## Finding the pressure that gives Ce2BeAs2Te (P-6m2) the wanted lattice parameter a

The goal is a lattice parameter a of 4.472 Å for Ce2BeAs2Te (P-6m2), within 0.010 Å. We vary the pressure and calculate each setting with PBEsol in the unnamed code. We can run the calculations only at 0, 1.5, 3, 4.5 and 6 GPa.

We begin with 1.5 GPa, which gives 4.412 Å. The current value is too low. Physics tells us that pressure usually shortens the lattice parameters. On that basis we pick 0 GPa next and get 4.476 Å. This meets the target of 4.472 Å within the tolerance, which ends the search after two runs.